# Finding the share of Sb replaced by P at which InSb (zinc blende) reaches a target transverse speed of sound

The goal is a transverse speed of sound of 1.74 km/s for InSb (zinc blende), within 0.02 km/s, by adjusting the share of Sb replaced by P. The runs below were done with MACE-MPA-0+D3(BJ) in MACE. Of all the settings one might want, only 0, 25, 50, 75 and 100 % can actually be computed.

At 50 % the result is 1.87 km/s. Too high so far. To see which way the value moves, a second run at 25 % is needed, and it gives 1.78 km/s. That moved in the right direction but not far enough. Going further, to 0 %, gives 1.73 km/s. That counts as a match for the target, and the search is finished after three runs.